Aim: the biaxial strain in the (001) plane that brings the band gap of K2Se (antifluorite) to 2.111 eV, within 0.003 eV. Method: PBEsol in VASP. I can run the calculations only at the following settings: -1.5, 0, +1.5 and +3 %.

I begin with a run at -1.5 % and obtain 2.116 eV. I began at the extreme setting of the range. That result was above the target, which leaves only the settings on one side. With +1.5 % I get 2.043 eV. The results at -1.5 % and +1.5 % bracket the target. Next I take 0 %, between the two, with a result of 2.103 eV. No available setting meets the tolerance. The target of 2.111 eV lies between the results for -1.5 % and 0 %, which are neighbouring settings, but neither result is close enough. The closer of the two is -1.5 %, at 2.116 eV. A straight line between the two results reaches 2.111 eV at about -0.9 %.